One at a time, 12 crystals that contain phosphorus are calculated with PET-OMAD-S+D3(BJ) in UPET 0.3.1 until one has a mean nearest-neighbour distance of 2.4209 Å, within 0.0400 Å. Each candidate comes with a known mean atomic mass, listed below.

```
candidate	mean atomic mass (u)
B6P5N (Cm)	19.48
GaP (zinc blende)	50.35
Ga4As2PN (I-42m)	59.21
SrCaPBr (P4/mmm)	59.64
ZnP2O6 (Cc)	24.81
Al4As3P (Amm2)	45.46
Ga5In2P7 (R3m)	56.79
ZnSiP2 (I-42d)	38.85
GaAlP2 (P-4m2)	39.66
In4Sb3P (Cm)	106.94
Ga4In2As3P3 (Cm)	68.85
GaBPN (P-6m2)	31.38
```

In earlier results for crystals that contain phosphorus, mean atomic mass and mean nearest-neighbour distance mostly rise together, a higher mean atomic mass coming with a larger mean nearest-neighbour distance. The next candidate is chosen accordingly.

The first result, for GaBPN, is 1.8402 Å.

The value is too low, so Ga4In2As3P3 is tried next for its higher mean atomic mass of 68.85 u. It gives 2.4080 Å.

The search therefore ends here with the crystal sought.